The runs below search 8 crystals of space group P3m1 for one with a Fermi velocity of 5.099 ×10⁵ m/s, within 0.300 ×10⁵ m/s. Candidates are taken in turn, and each is calculated with PBE in SIESTA.

The table below gives the mean atomic mass of each candidate, which was already known before the search began.

```
candidate  mean atomic mass (u)
VWC                        82.3
Fe2NiPt                    91.4
InAgSn                    113.8
InAg2Au                   131.9
NbWC                       96.3
TaWC                      125.6
V2GeSn                     73.3
NbRuN                      69.3
```

For crystals of space group P3m1, earlier results show that the mean atomic mass and the Fermi velocity mostly rise together, with a higher mean atomic mass usually meaning a higher Fermi velocity. This pattern guided which candidates were tried. The search starts with TaWC, whose Fermi velocity comes out at 6.611 ×10⁵ m/s. That result is too high, so the next candidate is a crystal with a lower mean atomic mass: InAgSn, whose mean atomic mass is 113.8 u. It gives 9.764 ×10⁵ m/s. With InAgSn, the result moved the wrong way despite the rule of thumb, so other factors besides the mean atomic mass play a part. The search is continued. Being above the target, this calls for a lower mean atomic mass. The next candidate is therefore VWC, whose mean atomic mass of 82.3 u leads to 4.914 ×10⁵ m/s. With this the search ended, since this crystal meets the target of 5.099 ×10⁵ m/s, after three runs in total.